The shear strain between [001] and [110] at which the band gap of GaP (zinc blende) reaches 1.29 eV, within 0.02 eV, is sought. It is determined by calculations with PBEsol in VASP. Runs are limited to the following settings: 0, +1.5, +3 and +4.5 %.

The initial run is carried out at +1.5 % and gives 1.38 eV. The value is above the target, and the direction of change is not yet known, so +4.5 % is tried next. It gives 1.11 eV. The last two runs, joined by a straight line, put the target at roughly +2.5 %. The run is made at +3 %, the nearest available setting, and gives 1.28 eV. With this result inside the tolerance, the search is complete after three runs.